This entry documents a search for the biaxial strain in the (001) plane at which CuBiO2 (P2_1/m) attains a density of 7.96 g/cm³ (tolerance 0.01 g/cm³), using PET-OMAD-S in UPET. Calculations are available only at the following settings: -2.25, -1.5, -0.75 and 0 %.

At -1.5 %, the initial calculation yields 8.02 g/cm³.

As stretching a crystal usually lowers its density, and the value obtained so far was too high, the search continued with -0.75 %. The result was 8.00 g/cm³.

The last step moved in the right direction but not far enough. The next run, at 0 %, gives 7.96 g/cm³.

As the result falls within the tolerance, the search is complete.